# Selecting among crystals that contain oxygen by density

The aim here is to find which of 15 crystals that contain oxygen has a density of 2.831 g/cm³ within 0.100 g/cm³, calculating the density with LDA in SIESTA 5.4.2 for one candidate at a time. The candidates are listed below together with their mean atomic mass, known in advance.

| candidate | structure | mean atomic mass (u) |
|---|---|---|
| Y2O3 | P-3m1 | 45 |
| Li8VO6 | R-3 | 13 |
| Zn3CdO4 | Pm-3m | 47 |
| WO2 | P4_2/mnm | 72 |
| Ba3SeO2 | I4/mmm | 87 |
| ZnCd3O4 | Pm-3m | 58 |
| InAgO2 | R-3m | 64 |
| W2MoO9 | P-3m1 | 51 |
| ZrHfO4 | P-4m2 | 56 |
| MgAlInO4 | R3m | 33 |
| MgZnO2 | R-3m | 30 |
| SnPbO2 | P2_1/m | 89 |
| ZrO2 | Pca2_1 | 41 |
| V2SbAsO8 | P1 | 36 |
| Ba3PbO | Pm-3m | 127 |

For crystals that contain oxygen, previous results indicate that the density is mostly higher when the mean atomic mass is higher, and the search made use of this.

The first calculation, for SnPbO2, gives a density of 8.143 g/cm³.

The value is too high, which points to a crystal with a lower mean atomic mass, and Li8VO6, whose mean atomic mass is 13 u, yields 2.865 g/cm³.

The value is close enough to 2.831 g/cm³ to identify this crystal as the one sought, after two runs.